### Crystals that contain indium: selection by maximum zone-centre phonon frequency without LO shift

Calculations with PBEsol in the unnamed code, made for one candidate at a time, are used to identify which of 9 crystals that contain indium has a maximum zone-centre phonon frequency without LO shift of 285.32 cm⁻¹, within 20.00 cm⁻¹.

Values of the mean nearest-neighbour distance, taken from earlier calculations, are shown for every candidate in the table.

| candidate | structure | mean nearest-neighbour distance (Å) |
|---|---|---|
| Sc2GaIn2N5 | R-3m | 2.24 |
| In2Ni3Cu | P-6m2 | 2.49 |
| ScInO3 | R32 | 2.09 |
| In7As6P | R3 | 2.61 |
| In3Ni | Immm | 2.69 |
| Zr3In | I4/mmm | 3.06 |
| Ga2InSb3 | C222 | 2.68 |
| InI3O9 | P6_3 | 1.85 |
| AlIn3As4 | P3m1 | 2.56 |

Previous results show a trend within crystals that contain indium: a larger mean nearest-neighbour distance mostly goes with a lower maximum zone-centre phonon frequency without LO shift. The search uses this to choose.

As a starting point, AlIn3As4 is calculated, giving a maximum zone-centre phonon frequency without LO shift of 344.46 cm⁻¹. Too high a result leads to Ga2InSb3, a candidate with a larger mean nearest-neighbour distance (2.68 Å). The calculation gives 208.32 cm⁻¹. A straight line through the last two results places the target at a mean nearest-neighbour distance of about 2.61 Å. Of the remaining candidates, In7As6P comes closest (2.61 Å), and it gives 303.66 cm⁻¹. Since its value falls within the tolerance, this crystal is the one sought.